Which of these 13 crystals that contain cobalt has a density of 10.895 g/cm³, within 0.300 g/cm³? I calculate the density one candidate at a time, with AM05 in SIESTA.

The mean atomic mass is known in advance for all candidates:

| candidate | mean atomic mass (u) |
|---|---|
| CaCoNiSb2 (I-4m2) | 80 |
| Ta4Co7Cu (C2/m) | 100 |
| Fe4Co3Pd (P4/mmm) | 63 |
| CoPdSO (R3m) | 53 |
| TiCo4Mo (F-43m) | 63 |
| TiNb2CoCu6 (P4mm) | 67 |
| AlCoRh (P3m1) | 63 |
| Co3NiSi4 (R3) | 43 |
| CoAu (R-3m) | 128 |
| Ti2CoCu (P4mm) | 55 |
| CoPtSiGe (P2_1/m) | 89 |
| Co2NCl (P3m1) | 42 |
| GaCo3N (Pm-3m) | 52 |

For crystals that contain cobalt, I know from earlier results that the density is mostly higher when the mean atomic mass is higher. I pick candidates accordingly.

1. I begin with Fe4Co3Pd and get a density of 9.126 g/cm³.
2. That is below the target. Next is CaCoNiSb2, with a higher mean atomic mass of 80 u. Result: 6.745 g/cm³.
3. Against expectation, CaCoNiSb2 ends up further from the target. Other things besides the mean atomic mass matter. I carry on. Being too low, the value points to a higher mean atomic mass. Accordingly, CoAu (128 u) is calculated next, giving 15.112 g/cm³.
4. Linear estimate: the target lies near a mean atomic mass of 104 u. The closest remaining candidate is Ta4Co7Cu (100 u), which gives 13.524 g/cm³.
5. The result is above the target, so the next pick has a lower mean atomic mass. That is CoPtSiGe, with 89 u, and it gives 10.697 g/cm³.

So this is the one, and I stop here.